Using PBEsol in VASP, we search for the biaxial strain in the (0001) plane at which the band gap of SiGe5N8 (R-3m) equals 1.60 eV to within 0.03 eV. Here the choice is limited: a run can be performed at 0, +1, +2 and +3 %, and at no other setting.

At 0 %, the first calculation gives a value of 2.13 eV. A value that is too high at an end of the range tells us which way to go, since settings exist on one side only. The next step is +1 %, and this run gives 2.11 eV.

Going on in the same direction, to +2 %, because the last step did not go far enough, we obtain 1.87 eV. By a linear estimate from the last two runs, the target should lie at about +3.1 %. The run at +3 %, the nearest setting available, gives 1.60 eV. That falls within the tolerance, so no further runs are needed, and the search is complete after four runs.